Among 16 chlorine-doped crystals, which reaches a substitution energy of −0.839 eV to within 0.200 eV? GPAW calculations with PBEsol, one candidate at a time, will tell. The distance to the site's neighbours of each candidate is known from earlier calculations:

\begin{tabular}{lrrr}
\hline
candidate & crystal structure & defect & mean distance to neighbours (Å) \\
\hline
Sn2SeS3 & Imm2 & Cl-doped, cell of 24 atoms & 2.770 \\
HfS2 & – & Cl-doped, sheet, cell of 36 atoms & 2.671 \\
ScAl2InO6 & P-3m1 & Cl-doped, cell of 40 atoms & 2.243 \\
BeSe & zinc blende & Cl-doped, cell of 54 atoms & 2.338 \\
MoP & WC type & Cl-doped, cell of 36 atoms & 2.471 \\
ZrHf2C3 & P-3m1 & Cl-doped, cell of 24 atoms & 2.496 \\
ZnCd5SeS5 & P2 & Cl-doped, cell of 24 atoms & 2.727 \\
CdHgTeS & R3m & Cl-doped, cell of 28 atoms & 2.906 \\
Pt3Se4S2 & – & Cl-doped, sheet, cell of 27 atoms & 2.617 \\
SrLi4Se2Br2 & P4/mmm & Cl-doped, cell of 36 atoms & 2.474 \\
CdSe & zinc blende & Cl-doped, cell of 32 atoms & 2.780 \\
PbSnS2 & Pmmm & Cl-doped, cell of 24 atoms & 3.038 \\
As2S3 & – & Cl-doped, sheet, cell of 20 atoms & 2.757 \\
NbMoB4 & Pmmm & Cl-doped, cell of 24 atoms & 2.223 \\
MoAsBr & – & Cl-doped, sheet, cell of 36 atoms & 2.413 \\
CaCrF4 & I4/mcm & Cl-doped, cell of 24 atoms & 2.248 \\
\hline
\end{tabular}

In earlier results for chlorine-doped crystals, distances to the site's neighbours and substitution energies mostly move in opposite directions: a larger distance to the site's neighbours, a lower substitution energy. The selection follows this trend.

Starting with Cl-doped SrLi4Se2Br2, the substitution energy comes out at 0.396 eV. Too high, so next comes a crystal with a larger distance to the site's neighbours: Cl-doped Pt3Se4S2, at 2.617 Å. It gives 0.440 eV. Against the rule of thumb, the value for Cl-doped Pt3Se4S2 is further from the target. The distance to the site's neighbours is clearly not the whole story. Since that is too high, Cl-doped As2S3, with a larger distance to the site's neighbours of 2.757 Å, is next. Result: 0.022 eV. The value exceeds the target, so the next candidate has a larger distance to the site's neighbours. Cl-doped CdHgTeS, at 2.906 Å, gives −0.852 eV. The crystal fits the target −0.839 eV. The search is finished.